We have 11 films that contain oxygen and want the one whose ionisation energy is 6.955 eV, give or take 0.100 eV. Each candidate is calculated separately with PBE+D3 in GPAW. Before these calculations, the structures had been relaxed with a different method, PBEsol.

Previous calculations have already provided the band gap of all candidates, as shown here:

```
candidate       crystal structure    film  band gap (eV)
Si2N2O(110)                Cmc2_1   9.4 Å           3.67
SiO2(001)                P4_12_12   7.0 Å           3.95
CdO(110)              zinc blende   5.4 Å           0.79
Li2AlGaO4(010)               C2/m   7.1 Å           2.67
Bi2SeO2(101)               I4/mmm  11.1 Å           1.39
MgO(110)                rock salt  17.9 Å           2.20
TeO2(001)                P4_32_12   9.3 Å           2.44
AlHO2(010)                   Pnma   7.1 Å           3.96
Ga2O3(100)                   C2/m  17.9 Å           2.28
SnSiO4(100)                Pmn2_1   8.9 Å           0.58
BeO(001)                 P4_2/mnm   9.4 Å           5.43
```

What helps in picking candidates is that, for films that contain oxygen, earlier results mostly pair a larger band gap with a higher ionisation energy.

1. For AlHO2(010), the first one tried, the ionisation energy is 6.498 eV.
2. To bring the value up, the next candidate needs a larger band gap. That is BeO(001), with 5.43 eV, which gives 6.939 eV.

So this crystal is the one, found after two runs.